The task was to find a crystal with a work function of 4.587 eV, within 0.020 eV, among 8 films that contain germanium. Calculations used PBE in VASP 6.6.1, one crystal after another.

Earlier work had computed the mean nearest-neighbour distance for all candidates. The values follow.

\begin{tabular}{lrrr}
\hline
candidate & crystal structure & film & mean nearest-neighbour distance (Å) \\
\hline
NiGe(100) & – & 8 Å, Ge at the surface & 2.381 \\
HfTiSi2Ge2(110) & F222 & 6.5 Å & 2.528 \\
ZrTiGe2(010) & Amm2 & 3.9 Å & 2.688 \\
Ta3Si4Ge2(001) & C2 & 6.7 Å & 2.606 \\
W2Si3Ge(001) & Imma & 12.0 Å & 2.582 \\
CaPd2Ge2(100) & I4/mmm & 4.4 Å & 2.569 \\
TiGe2(100) & Fddd & 6.3 Å & 2.568 \\
NiPdSiGe(100) & Pmn2\_1 & 5.2 Å & 2.336 \\
\hline
\end{tabular}

Among films that contain germanium, a larger mean nearest-neighbour distance had mostly gone with a smaller work function in earlier results. We used this to choose.

ZrTiGe2(010) was calculated first. The work function was 3.953 eV.

That was too low. So a crystal with a smaller mean nearest-neighbour distance came next: NiGe(100), with 2.381 Å. It gave 4.595 eV.

That result lay within the tolerance. This was the crystal looked for, found after two runs.